At what biaxial strain in the plane normal to [111] does the volume per atom of PbSe (rock salt) come to 28.29 Å³, within 0.04 Å³? This is settled by calculations with PBEsol in the unnamed plane-wave code. No settings other than -2.5, -2.08, -1.67, -1.25, -0.42, 0, +0.42 and +2.08 % were accessible to the calculations.

Starting at +2.08 %, the result is 28.91 Å³.

It is known that stretching a crystal usually gives it more volume. As the current value is too high, the next run uses -0.42 % and gives 28.29 Å³.

The search thus ends after two runs, the target of 28.29 Å³ being met within the tolerance.